The goal is the biaxial strain in the (001) plane that brings the density of Zr2Ti2NbN5 (C2/m) to 6.854 g/cm³, within 0.010 g/cm³. We calculate with r2SCAN in VASP. A run is possible at -3, -2, -1 and 0 %, and at no setting in between or beyond.

The first run, at 0 %, gives 6.765 g/cm³. The value so far is too low. Since stretching a crystal usually lowers its density, the search moves to -1 %, which gives 6.855 g/cm³. The result is close enough to the target, and no further run is needed. An interpolation between the runs places the exact value of 6.854 g/cm³ near -0.99 %.